This search covers 9 crystals that contain niobium and targets a minimum direct gap of 3.4 eV within 0.1 eV. The minimum direct gap is calculated for each candidate in turn, with r2SCAN in VASP 6.6.1. All structures had been relaxed with LDA before these calculations.

The mean atomic mass is already known for each candidate and is listed below.

```
candidate	mean atomic mass (u)
Sr2NbBiO6 (Amm2)	57.3
TaNbIn2O8 (I-4m2)	52.6
Hf2NbIrO8 (Cmm2)	64.2
Cs2Nb2I3Br3 (Amm2)	107.2
ScNbO4 (P-4m2)	33.6
NbBO4 (I4_1/amd)	28.0
TaNbN2 (Imm2)	75.5
ScNbPb2O6 (Pmm2)	64.8
Nb3Al3N8 (P-6)	33.7
```

Since earlier results for crystals that contain niobium mostly pair a higher mean atomic mass with a smaller minimum direct gap, we choose candidates accordingly.

The first result, for Cs2Nb2I3Br3, is 1.1 eV. The result is below the target. Next is TaNbIn2O8, with a lower mean atomic mass of 52.6 u, giving 3.1 eV. The value is too low, and Nb3Al3N8, having a lower mean atomic mass of 33.7 u, is therefore examined. It gives 1.7 eV. The result for Nb3Al3N8 moved away from the target, against the rule of thumb, so the mean atomic mass is not all that counts. We continue the search. Since the value falls short, we try NbBO4, whose mean atomic mass is lower at 28.0 u. It gives 3.3 eV. This crystal is the one we were looking for, and the search ends here after four runs.